Tuning the mean nearest-neighbour distance of SiGe2 (C2/m) by biaxial strain in the (001) plane

For SiGe2 (C2/m), the biaxial strain in the (001) plane is varied until the mean nearest-neighbour distance is 2.382 Å within 0.001 Å. All runs use Tersoff in LAMMPS. No settings other than -0.5, 0, +0.5 and +1 % are available for runs.

At 0 % the result is 2.387 Å.

The current value is too high. It is known that stretching a crystal usually moves its atoms apart. The next setting is therefore -0.5 %, giving 2.382 Å.

This is within the tolerance. The search is complete after two runs.